### Biaxial strain in the (001) plane needed for a given density in TaPt3 (Pmmn)

Calculations with r2SCAN, run in VASP, were used to find the biaxial strain in the (001) plane that brings the density of TaPt3 (Pmmn) to 20.95 g/cm³, allowing a deviation of 0.03 g/cm³. For this question the available runs cover -3, -2, -1 and 0 % only.

The search begins at 0 %, where the result is 20.33 g/cm³. So far the result is too low. It is known that stretching a crystal usually lowers its density, so −2 % is the natural next step, and it gives 20.76 g/cm³. A linear estimate from the last two results puts the target near −2.9 %, so the next run is at −3 %, the closest setting available, and gives 20.96 g/cm³. With this the result falls inside the tolerance, so no further runs are needed.